We searched among 12 crystals that contain selenium for one with a minimum direct gap of 2.368 eV, within 0.080 eV, calculating the minimum direct gap with r2SCAN+rVV10 in the unnamed plane-wave code for one candidate at a time.

Each candidate's mean atomic mass was known beforehand and is given in the table below.

\begin{tabular}{lrr}
\hline
candidate & structure & mean atomic mass (u) \\
\hline
In4Se3S3 & P2/m & 79.2 \\
As4Te4SeS & P2/m & 92.1 \\
W4SeS7 & P3m1 & 86.6 \\
Se2C & Pbcn & 56.7 \\
MgPbSeS & R3m & 85.6 \\
PbSe & rock salt & 143.1 \\
GaInSe2 & Cm & 85.6 \\
Sc2Ge2Te4Se & Cm & 91.6 \\
Sb2TeSe2 & R-3m & 105.8 \\
Mg5TeSe3S & Imm2 & 51.8 \\
HfSe2 & P6\_3/mmc & 112.1 \\
Mg4CdSe2S3 & R3m & 46.4 \\
\hline
\end{tabular}

Earlier results for crystals that contain selenium link a higher mean atomic mass to a smaller minimum direct gap in most cases, and this tendency served as a guide in choosing among them. For the first candidate, In4Se3S3, we obtain a minimum direct gap of 0.728 eV. This is below the target, so we turned to a crystal with a lower mean atomic mass, namely Mg4CdSe2S3 (46.4 u), which gives 2.686 eV. A straight line through the last two results puts the target at a mean atomic mass of about 51.7 u. Of those left, Mg5TeSe3S comes nearest (51.8 u), and it gives 2.586 eV. As the value lies above the target, the search continued with Se2C, which has a higher mean atomic mass of 56.7 u and gives 2.313 eV. This crystal is therefore the one sought, and the search ended after four runs.